I am looking for a crystal among 9 crystals that contain titanium whose maximum zone-centre phonon frequency without LO shift is 293 cm⁻¹, give or take 10 cm⁻¹. Each candidate is calculated separately with PET-OMat-S in UPET.

The table below gives the known mean atomic mass of each candidate.

| candidate | structure | mean atomic mass (u) |
|---|---|---|
| TiWSe5 | I4mm | 90 |
| Ti2TaVSi4 | Pmmm | 55 |
| Ti3Al6Ni2W | P2/m | 51 |
| CaTiO3 | cubic perovskite | 27 |
| Hf2TiNbSi4 | Pmmm | 76 |
| TiGaAu | half-Heusler | 105 |
| TiTaAl2 | Pmmm | 71 |
| Ti4AlCuSe8 | F-43m | 65 |
| Zr2TiN3 | Immm | 45 |

Earlier results for crystals that contain titanium show that those with a higher mean atomic mass mostly have a lower maximum zone-centre phonon frequency without LO shift. This relation guides the choice among the candidates.

The first candidate is Ti2TaVSi4, with a maximum zone-centre phonon frequency without LO shift of 401 cm⁻¹.

Above the target, so next comes Hf2TiNbSi4, whose mean atomic mass is higher at 76 u. It gives 364 cm⁻¹.

The value lies above the target, which points to a higher mean atomic mass. The next candidate is TiWSe5, with 90 u, and it yields 295 cm⁻¹.

This crystal meets the criterion, so I stopped after three runs.